# Dependence of the strain normal to the plane of LiCl (rock salt) on biaxial strain in the (001) plane

Target: strain normal to the plane of LiCl (rock salt) equal to 0.7 % (tolerance 0.1 %). Varied: biaxial strain in the (001) plane. Method: PBE+D4, CP2K. The data set contains runs at -2, -1, +1 and +2 % and at no other settings.

Starting value: -0.7 % at +1 %. Value so far: too low. Physically, a crystal that is stretched in a plane usually gets thinner across it. The search therefore moves to -2 %, with the result 1.5 %. A linear estimate based on the last two runs gives -0.9 %. The closest available setting is -1 %. It yields 0.7 %. This value meets the target within the tolerance, and the search is finished after three runs.